At which biaxial strain in the (0001) plane does the volume per atom of ZrHfAl4C5 (R3m) come to 12.369 Å³, within a tolerance of 0.030 Å³? To answer this, a series of MACE-MPA-0 calculations was run in MACE 0.3.16. Calculations are available only at -1.6, -0.8, 0, +0.8 and +1.6 %, so the answer can be given only in terms of these settings.

At -0.8 %, the initial run produces 11.941 Å³. It is established that stretching a crystal usually gives it more volume. As the value found up to this point is too low, the search continued at 0 %, where the calculation gave 12.078 Å³. A straight line through the last two runs reaches the target at about +1.70 %. The nearest available setting is +1.6 %, which gives 12.359 Å³. With this value inside the tolerance, the search is complete, having taken three runs in total.

The table below summarises these runs, each listed in its place in the sequence of the work.

| strain (%) | volume per atom (Å³) |
|---|---|
| -0.8 | 11.941 |
| 0 | 12.078 |
| 1.6 | 12.359 |